Calculations with PW91, run in GPAW 26.7.0, are used here to find which of 11 crystals that contain tellurium has a band gap of 2.759 eV, within a tolerance of 0.060 eV, testing one candidate at a time. These calculations start from structures that had already been relaxed, using r2SCAN rather than the method applied here.

Each candidate comes with a known mean atomic mass, as listed here.

```
candidate       structure  mean atomic mass (u)
Bi2TeO2            I4/mmm                115.51
Cd5HgTe6             C2/m                127.35
GeSnTe2                Cm                111.63
Zn2PbTe2Se           Imm2                112.02
Hg2PbTe2Se           Imm2                157.09
Zn2CdHg2Te5          Imm2                128.23
TlTe               I4/mcm                165.99
MgZn3Cd4Te5Se3         Pm                 96.56
Mg2PbTe2Se           Imm2                 98.33
HfTeH2O6              R-3                 40.41
Cd4Te3Se             P3m1                113.93
```

Among crystals that contain tellurium, a higher mean atomic mass has mostly gone together with a smaller band gap in earlier results, and the search makes use of this. The calculation for Mg2PbTe2Se, the first candidate, gives 1.454 eV. The last result lies below the target, which calls for a lower mean atomic mass. The candidate HfTeH2O6, at 40.41 u, yields 2.797 eV. That result lies within the tolerance, which makes this crystal the one being sought. The search ends after two runs.